### Exercise: a search through crystals that contain potassium for a chosen band gap

The task is to find, among 11 crystals that contain potassium, a crystal whose band gap is 1.8 eV within 0.3 eV. We use HSE06 in VASP 6.6.1 and calculate one candidate after the other. Before these calculations, all structures were relaxed with PBEsol. Each candidate comes with a known mean atomic mass, shown in this table.

```
candidate  structure  mean atomic mass (u)
RbK2BiCl6      Fm-3m                    59
Cs3KAg4O4       Imm2                    78
K2HfF6          C2/c                    41
KBe2BO3F2        R32                    17
K2AgAuO4         P-1                    56
K4TiSe4        P-43m                    58
KLi2AsO4       I-42m                    24
KBr        rock salt                    60
KZnSb         P4/nmm                    75
KLaTi2O6        Amm2                    37
KLaHf2O6        Pmm2                    63
```

Among crystals that contain potassium, earlier results show the band gap mostly falling as the mean atomic mass rises: a higher mean atomic mass usually means a smaller band gap. This guides the search. Starting with KLi2AsO4, we get a band gap of 6.1 eV. We need a lower result, which points to a higher mean atomic mass. K2AgAuO4, with 56 u, gives 1.7 eV. This lies within the tolerance of the target, so we have found our crystal.